I used PBEsol in Quantum ESPRESSO 7.5 to find which of 12 crystals with the antifluorite structure reaches a lattice thermal conductivity at 300 K of 111.8 W/(m K). The tolerance was 0.7 W/(m K), and each run covered one candidate. From earlier calculations we have the transverse speed of sound for each candidate:

| candidate | transverse speed of sound (km/s) |
|---|---|
| Li2O | 5.87 |
| Sr2Si | 2.40 |
| K2S | 2.33 |
| Na2Se | 2.39 |
| Na2S | 3.12 |
| Be2C | 9.78 |
| Li2Te | 2.32 |
| Li2Se | 3.03 |
| Rb2Se | 1.46 |
| K2Se | 1.92 |
| K2O | 2.42 |
| Li2S | 4.46 |

Earlier results for crystals with the antifluorite structure show that those with a higher transverse speed of sound mostly have a higher lattice thermal conductivity at 300 K. I used that to choose among the candidates.

Li2Se came first. Its lattice thermal conductivity at 300 K is 11.0 W/(m K). That is too low. So the next candidate has a higher transverse speed of sound: Be2C, at 9.78 km/s. It gives 112.1 W/(m K). That settles it, after two runs in total.